The aim is to find, among 14 crystals of three elements, one with a band gap of 4.21 eV, within 0.20 eV. Candidates are calculated one after another with r2SCAN+SOC in the unnamed plane-wave code. The structures come from an earlier relaxation with r2SCAN+D3(BJ). The known mean atomic masses of the candidates are listed below.

```
candidate	structure	mean atomic mass (u)
GeSeS	P2/m	61
Zr2Te3Se	P-3m1	107
SiSeS	P2/m	46
ZnH6C2	P2_1/c	11
Zr3TiTe8	R-3m	112
MgH6C2	P2_1/c	6
SnSeS	P2/m	77
TaMo3Se8	Cm	92
ZrSeS	P2/m	67
ScSbTe3	P3m1	110
CdH6C2	P2_1/c	16
Pt3Te5Se	R3	145
Hf2Te3S	C2/m	129
ScGaTe3	P3m1	99
```

In crystals of three elements, as earlier results show, the band gap mostly falls as the mean atomic mass rises: a higher mean atomic mass goes with a smaller band gap. This guides the search. For a start, Hf2Te3S is taken. Its band gap is 0.00 eV. Since the value is too low, CdH6C2 is chosen next for its lower mean atomic mass, 16 u. It gives 4.12 eV. With 4.12 eV, CdH6C2 meets the target. In total, two runs were made.